The task is to find which of 16 crystals that contain tellurium has a density of 5.60 g/cm³, within 0.30 g/cm³. The density is calculated for one candidate at a time with LDA in Quantum ESPRESSO 7.5.

Already known for every candidate is the mean atomic mass, listed here:

```
candidate      structure  mean atomic mass (u)
CdTe         zinc blende                 120.0
LaPb3Te4           Pm-3m                 158.9
MoTeO6              P4mm                  39.9
CdTe           rock salt                 120.0
CdCu2SiTe4         I-42m                  97.2
Ga2Te3                Cc                 104.4
Zr6FeTe2           P-62m                  95.4
Rb2Te       antifluorite                  99.5
HgTe           NiAs type                 164.1
Na2Te       antifluorite                  57.9
WTeSe              P-6m2                 130.1
Zn4TeSe3           P-43m                  78.3
In2Te3                Cc                 122.5
RhTe2          CdI2 type                 119.4
GaIn3Te4            I422                 115.6
WTeS               P-6m2                 114.5
```

Earlier results for crystals that contain tellurium show that those with a higher mean atomic mass mostly have a higher density. The search uses this to choose the next candidate. First calculated is CdCu2SiTe4. Its density comes out as 6.06 g/cm³. To lower the result, the search moves to a lower mean atomic mass, choosing Zr6FeTe2 (95.4 u). Its result is 7.90 g/cm³. Against expectation, Zr6FeTe2 moves the result away from the target. Since mean atomic mass does not account for everything, the search proceeds. Since the value is above the target, a crystal with a lower mean atomic mass is chosen next. This is Na2Te, at 57.9 u, and it gives 3.20 g/cm³. A straight line through the last two results puts the target at a mean atomic mass of about 77.0 u. Of the remaining candidates, Zn4TeSe3 comes nearest, at 78.3 u, and gives 5.68 g/cm³. The result is close enough to the target, and the search stops at this crystal.